### A screen of crystals of four elements by maximum zone-centre phonon frequency without LO shift

The question here is which of 9 crystals of four elements reaches a maximum zone-centre phonon frequency without LO shift of 755 cm⁻¹, give or take 30 cm⁻¹. We calculated the maximum zone-centre phonon frequency without LO shift one candidate at a time, using PET-OMat-S in UPET 0.3.1.

The table below lists the mean nearest-neighbour distance of each candidate, taken from earlier calculations.

```
candidate,mean nearest-neighbour distance (Å)
ZnCu2PbSe4 (I-4),2.47
Na2NiGeO4 (P-3m1),2.06
NaInB2C2 (P-3m1),2.01
GaNiIrBi (Pmn2_1),2.55
TaAl2W3Mo2 (C2),2.58
Ti2TaRuO8 (Pmmm),1.98
CdNiSi2O6 (C2/c),1.74
Fe2CoPdB2 (Pma2),2.17
AlIn2SbN2 (Pm),2.17
```

Previous results for crystals of four elements suggest that the mean nearest-neighbour distance and the maximum zone-centre phonon frequency without LO shift tend to move in opposite directions: a larger mean nearest-neighbour distance mostly means a lower maximum zone-centre phonon frequency without LO shift. We let this guide our choice.

For Na2NiGeO4, our first candidate, we get a maximum zone-centre phonon frequency without LO shift of 534 cm⁻¹. The result is too low. CdNiSi2O6, with a mean nearest-neighbour distance of 1.74 Å, is a candidate with a smaller mean nearest-neighbour distance, and it gives 979 cm⁻¹. Drawing a straight line through the two latest results, we expect the target near a mean nearest-neighbour distance of 1.90 Å. The closest remaining candidate is Ti2TaRuO8 at 1.98 Å, which gives 739 cm⁻¹. This matches 755 cm⁻¹ within the tolerance, so the search is over.